# Finding a crystal with a required electron affinity among films with (100) faces

Our question is which of 11 films with (100) faces has an electron affinity equal to 1.1 eV, within a tolerance of 0.2 eV. We answer it by calculating one candidate at a time, with revTPSS in VASP 6.6.1. These calculations start from crystal structures that had been relaxed with PBE. For each candidate, the band gap is known from earlier calculations and is shown below.

| candidate | crystal structure | film | band gap (eV) |
|---|---|---|---|
| HfGeO4(100) | Cmmm | 9.8 Å | 0.68 |
| MgZnO2(100) | Pmmn | 7.6 Å | 0.56 |
| SiO2(100) | P4_12_12 | 12.7 Å | 2.49 |
| ZrO2(100) | P4_2/nmc | 9.1 Å | 3.01 |
| AlInSbN3(100) | – | 10 Å, Sb at the surface | 1.87 |
| AlBiO3(100) | C2/m | 11.8 Å | 2.52 |
| Cd3TeSeS(100) | Imm2 | 8.9 Å | 1.32 |
| TiSiO4(100) | Cmmm | 9.5 Å | 0.76 |
| BaSrZrHfO6(100) | I-4 | 5.9 Å | 3.76 |
| AlIn2N3(100) | – | 10 Å, In at the surface | 0.81 |
| GeSe2(100) | Fdd2 | 12.7 Å | 1.27 |

Among films with (100) faces, a larger band gap has mostly gone together with a smaller electron affinity in earlier results. This helps us decide which candidate to try next.

We begin with AlInSbN3(100). Its electron affinity comes out as 3.2 eV.

Since the value is too high, the next candidate should have a larger band gap. We take ZrO2(100) (3.01 eV) and find 2.0 eV.

Because this is too high, the next run is for BaSrZrHfO6(100), a crystal with a larger band gap (3.76 eV). It yields 1.2 eV.

Its value matches the target of 1.1 eV within the tolerance, so this crystal is the one we sought.